The aim of this search is the shear strain between [110] and [001] that brings the mean nearest-neighbour distance of Sr2VInO6 (Fm-3m) to 2.103 Å within 0.001 Å. All runs use MACE-MPA-0 in MACE 0.3.16. I have set up calculations at 0, +0.75, +1.5 and +2.25 % only. Settings between these values are not possible.

My first calculation was at +1.5 %. The result is 2.106 Å. The value is above the target, and with a single point I cannot tell which way to move. I tried +0.75 % next and got 2.109 Å. Drawing a straight line through the last two results, I estimate the target at roughly +2.25 %. I ran the closest available setting, +2.25 %, and got 2.103 Å. This is within the tolerance, so I stopped the search after three runs.